### Searching crystals that contain sulfur for a target longitudinal speed of sound

We look for a crystal with a longitudinal speed of sound of 7.31 km/s, give or take 0.10 km/s, among 10 crystals that contain sulfur. Each candidate is calculated in turn with PBEsol+D3(BJ) in GPAW. For every candidate we already know the mean atomic mass, as listed below.

```
candidate     structure  mean atomic mass (u)
Li2S       antifluorite                 15.31
TlCuS2            P-4m2                 83.01
Li2S           P6_3/mmc                 15.31
BeCdSeS            P3m1                 58.11
Sr4TeS3           Pm-3m                 71.78
Sr4Te3S           Pm-3m                 95.67
Hg2SeS            P-4m2                128.05
Cd2SeS            P-4m2                 83.96
Li2S               Pnma                 15.31
Zn4SeS3           P-43m                 54.58
```

In crystals that contain sulfur, as earlier results show, the longitudinal speed of sound mostly decreases as the mean atomic mass becomes higher. This served as our guide in the search.

First we calculate TlCuS2 and obtain 3.97 km/s. Too low, so we move to a lower mean atomic mass. The candidate Li2S (antifluorite) has 15.31 u and gives 7.37 km/s. Since this crystal meets the target, we stop here.